At what biaxial strain in the (010) plane does the density of Ta3Nb3C2N4 (Pm) reach 10.699 g/cm³, within 0.020 g/cm³? We answer this with PBE calculations in VASP. Runs are limited to -1.5, -1, -0.5 and 0 %, and no intermediate settings are available.

At 0 %, the starting point, the result is 10.585 g/cm³. So far the value is too low. It is known that stretching a crystal usually lowers its density. The search therefore moves to -1 %, which gives 10.752 g/cm³. From the last two runs, a linear estimate puts the target at roughly -0.68 %. The run at -0.5 %, the nearest available setting, gives 10.668 g/cm³. The settings -1 % and -0.5 % are neighbours, and their results bracket the target of 10.699 g/cm³. Neither result is within the tolerance, so no setting satisfies the search. The best available is -0.5 %, which gives 10.668 g/cm³, while a linear estimate places the target at about -0.68 %.